## Share of Si replaced by Ge needed for CoNi2Si6 (Immm) to reach a target formation energy

At which share of Si replaced by Ge does the formation energy of CoNi2Si6 (Immm) come to -0.420 eV/atom, within 0.010 eV/atom? PBE calculations in VASP 6.6.1 were used to find out. Only the settings 0, 33.3, 50, 83.3 and 100 % were available for runs.

The starting point was 83.3 %. The result was -0.192 eV/atom. This was too high. With only one run, the direction was not yet known, so a second run was made at 33.3 %. It gave -0.303 eV/atom. The change was in the right direction but too small. A run further on, at 0 %, gave -0.422 eV/atom. That value lay within the tolerance, and the search was closed. Interpolated between the runs, exactly -0.420 eV/atom would have been reached at about 0.6 %.

The runs described above are listed below in the order in which they were carried out.

| share replaced (%) | formation energy (eV/atom) |
|---|---|
| 83.3 | -0.192 |
| 33.3 | -0.303 |
| 0 | -0.422 |